This search varies the share of Pb replaced by Zn for PbS (rock salt) until its volume per atom comes within 0.5 Å³ of 22.0 Å³. Each run uses r2SCAN in VASP 6.6.1. Runs are possible only at 0, 25, 50, 75 and 100 %.

The first run, at 75 %, gives 19.0 Å³. The result falls short of the target. With one run the direction is unknown, so the next run uses 50 %, which gives 21.8 Å³. This lies within the tolerance, so the search ends after two runs.